# A beginner's guide to choosing among crystals that contain germanium by mean nearest-neighbour distance

Using rev-vdW-DF2 in Quantum ESPRESSO, we calculate the mean nearest-neighbour distance of one candidate at a time, looking among 10 crystals that contain germanium for one that gives 1.9133 Å within 0.0400 Å. For every candidate, the mean atomic mass is already known. The table lists it.

\begin{tabular}{lr}
\hline
candidate & mean atomic mass (u) \\
\hline
TiGeO4 (P-4m2) & 31 \\
CdGeS2 (I4/mcm) & 62 \\
GeSiO3 (R-3) & 30 \\
Ge5Se7S3 (P3m1) & 67 \\
Ga4GeTe7 (P-3m1) & 104 \\
GeF2 (P2\_12\_12\_1) & 37 \\
Ge3PbSe4 (I4/mmm) & 93 \\
GeBi2Sb2S7 (P-3m1) & 80 \\
YInGe2Te5 (P3m1) & 110 \\
GeSnSe2 (Pmn2\_1) & 87 \\
\hline
\end{tabular}

Among crystals that contain germanium, earlier results show that the mean nearest-neighbour distance is mostly larger when the mean atomic mass is higher. This guides our choice of candidate.

Our first calculation is for GeBi2Sb2S7, with a result of 2.7365 Å.

To bring the value down toward the target, we try TiGeO4, with a lower mean atomic mass of 31 u. The result is 1.8565 Å.

From a linear estimate through the last two points, the target lay near a mean atomic mass of 34 u. The nearest candidate left was GeF2, with 37 u. Its result was 1.9064 Å.

This crystal matches the target closely enough, and the search is complete.